Among 11 films that contain aluminium, we look for a band gap of 0.9 eV within 0.1 eV. Candidates are run one after another, with PBE in CP2K.

Earlier calculations give the mean nearest-neighbour distance of each candidate. They are listed below.

| candidate | crystal structure | film | mean nearest-neighbour distance (Å) |
|---|---|---|---|
| TiAl2(010) | Cmmm | 12.1 Å | 2.729 |
| ScAlO3(001) | Pnma | 9.9 Å | 1.928 |
| Al2NiRu(110) | P4/mmm | 6.3 Å | 2.518 |
| InAlN2(11-20) | R-3m | 4.6 Å | 2.093 |
| Al2CO(11-20) | R3m | 8.1 Å | 1.880 |
| Al2NiCu(110) | P4/mmm | 8.2 Å | 2.494 |
| Al2Ge2O7(001) | C2/c | 9.1 Å | 1.758 |
| Al2AsP(11-20) | R3m | 9.9 Å | 2.386 |
| AlNi4Si3(001) | – | 11 Å, Al at the surface | 2.282 |
| KAlClF3(100) | – | 7 Å, Cl at the surface | 1.961 |
| AlBPN(11-20) | P3m1 | 11.1 Å | 1.734 |

For films that contain aluminium, those with a larger mean nearest-neighbour distance mostly have a smaller band gap. We use this to choose the next candidate.

The search begins with ScAlO3(001). The result is 3.5 eV.

Above target. Al2AsP(11-20) has a larger mean nearest-neighbour distance, 2.386 Å, and gives 0.9 eV.

This crystal is the one we were looking for.